The aim of this search is to find the biaxial strain in the (010) plane at which the density of Mn5Ir2Mo (Amm2) reaches 13.002 g/cm³, within 0.030 g/cm³. Each setting is checked by a calculation with PBEsol in GPAW 26.7.0. The available settings are -1.6, -0.8, 0, +0.8 and +1.6 %, and runs at any other setting are not possible.

Starting at 0 %, the workflow obtains 13.055 g/cm³. It is known that stretching a crystal usually lowers its density. With the value so far too high, the workflow continues on the side this indicates and calculates +0.8 %, which yields 12.919 g/cm³. Between 0 % and +0.8 %, two neighbouring settings, the result crosses the target of 13.002 g/cm³, although neither run lands within the tolerance. The workflow reports 0 % as the closest, with 13.055 g/cm³, and notes that interpolating linearly between the two results gives about +0.31 %.